**Selecting a crystal by maximum zone-centre phonon frequency without LO shift from among crystals of space group C2/m that contain oxygen**

This workflow searches 8 crystals of space group C2/m that contain oxygen for a maximum zone-centre phonon frequency without LO shift of 574.94 cm⁻¹, accepting results within 8.00 cm⁻¹. Each candidate is calculated in turn with r2SCAN in VASP. Each candidate's volume per atom has already been calculated. The values are summarised in the table below.

| candidate | volume per atom (Å³) |
|---|---|
| ThTi2O6 | 12.93 |
| Al2O3 | 9.35 |
| TiO2 | 11.95 |
| AlGa2Cu3O6 | 10.61 |
| GaInCu2O4 | 12.35 |
| Cd2Ag3BiO6 | 15.80 |
| AlGa2Au3O6 | 11.76 |
| InCu7O4 | 14.23 |

Earlier results for crystals of space group C2/m that contain oxygen show that those with a larger volume per atom mostly have a lower maximum zone-centre phonon frequency without LO shift, and this guides the choice of the next candidate. The first candidate is InCu7O4, with a calculated maximum zone-centre phonon frequency without LO shift of 659.24 cm⁻¹. Since the value is too high, Cd2Ag3BiO6 is tried next because of its larger volume per atom of 15.80 Å³. Its result is 573.03 cm⁻¹. That matches the target within the tolerance, and the search stops.